Locating a target value of mean nearest-neighbour distance among crystals of space group Imm2

We sought, among 12 crystals of space group Imm2, a crystal with a mean nearest-neighbour distance of 2.257 Å, within 0.020 Å. The mean nearest-neighbour distance was calculated for one candidate at a time with r2SCAN in the unnamed code.

The table below lists the candidates together with their mean atomic mass, which is known in advance.

\begin{tabular}{lr}
\hline
candidate & mean atomic mass (u) \\
\hline
ZnCd2S3 & 64.40 \\
TaSi4Ge4C & 59.58 \\
SiGe5Pb4 & 122.00 \\
In2AuSb3 & 131.98 \\
MgZn4S5 & 44.61 \\
HfTiNbO6 & 46.14 \\
Zn3Te2Se & 88.39 \\
Al3Sb2As & 66.56 \\
ScGa2InSe6 & 77.30 \\
InFe2Pb & 108.43 \\
GaIn2N3 & 56.90 \\
Mg2CdWSe6 & 81.87 \\
\hline
\end{tabular}

For crystals of space group Imm2, earlier calculations indicate that the mean nearest-neighbour distance is mostly larger where the mean atomic mass is higher. This relation informed the order in which candidates were examined.

The first candidate is Al3Sb2As, for which the mean nearest-neighbour distance comes out at 2.538 Å. Being above the target, this result points to a lower mean atomic mass. HfTiNbO6, with 46.14 u, was therefore calculated next and gives 2.113 Å. Joining the last two points by a straight line suggests a mean atomic mass of roughly 53.06 u. We therefore calculated GaIn2N3 (56.90 u), the closest of those left, obtaining 2.021 Å. The calculation for GaIn2N3 runs counter to the rule of thumb, indicating that factors other than the mean atomic mass also play a role. Since the result is too low, a candidate with a higher mean atomic mass was selected, namely ZnCd2S3 (64.40 u), which gives 2.406 Å. A linear estimate from the two most recent results places the target near a mean atomic mass of 61.50 u. The nearest remaining candidate is TaSi4Ge4C, with 59.58 u, which yields 2.262 Å. This is the crystal sought, identified after five runs.